The task in this entry is to find the biaxial strain in the (001) plane at which the band gap of BaSn2PbO6 (Amm2) comes to 2.19 eV, with a tolerance of 0.02 eV. I use HSE06@PBE in GPAW 26.7.0. The structures used here had been relaxed beforehand with r2SCAN, not with the method of the calculations themselves. The available settings are limited to -1, -0.5, 0, +0.5 and +1 %. No other settings can be run.

A first calculation at 0 % yields 2.37 eV. Too high. To find the direction I need a second point, and at −1 % I obtain 2.56 eV. Drawing a straight line through the two latest results, I expect the target at roughly +0.95 %. The nearest setting I can use is +1 %. It gives 2.18 eV. This meets the target of 2.19 eV within the tolerance, so no further run is needed.

The following table collects the runs I have described, kept in the order I ran them.

| strain (%) | band gap (eV) |
|---|---|
| 0 | 2.37 |
| −1 | 2.56 |
| 1 | 2.18 |